Calculations with r2SCAN in GPAW 26.7.0 serve to determine the share of Si replaced by Ge at which Si (diamond) reaches a lattice parameter a of 5.4518 Å, within 0.0100 Å. Calculations can be carried out only at the following settings: 0, 25, 62.5, 87.5 and 100 %.

At 25 %, the first run gives 5.5024 Å. This is too high, and one run does not show which way to go, so a second run is made at 87.5 %. It gives 5.6486 Å. A straight line through the last two runs reaches the target at about 3 %. The nearest available setting is 0 %, which gives 5.4493 Å. That result lies within the tolerance, so the search stops here after three runs.